### Finding the share of Si replaced by Ga that gives CoNi2PtSi4 (Pm) a chosen lattice parameter a

The question now is at which share of Si replaced by Ga the lattice parameter a of CoNi2PtSi4 (Pm) reaches 5.213 Å, to within 0.006 Å. I answer it with PBEsol calculations in VASP. For this question I work with the settings 0, 6.25, 12.5 and 25 % only, because those are the ones at which a run can be done.

I begin at 25 %, which gives 5.292 Å.

My first run used a setting at one end of the range, and the value came out too high. That leaves settings on one side only, so I try 12.5 % next, which gives 5.260 Å.

The value moved towards the target without reaching it, so I go further, to 0 %. It gives 5.175 Å.

A straight line through the last two runs reaches the target at about 5.6 %. The nearest setting available is 6.25 %, which gives 5.209 Å.

That is within the tolerance, so I stop here.